We want to know at which biaxial strain in the (001) plane the density of KLaZr2O6 (I-42m) reaches 5.423 g/cm³, within 0.009 g/cm³. We answer this with PBE calculations in VASP. Runs are available at -0.8, 0, +0.8 and +1.6 % and at no other settings.

We begin at 0 % and obtain 5.365 g/cm³. The value obtained so far is too low. Since stretching a crystal usually lowers its density, the next run uses -0.8 %, which gives 5.422 g/cm³. With this result inside the tolerance, we stop after two runs.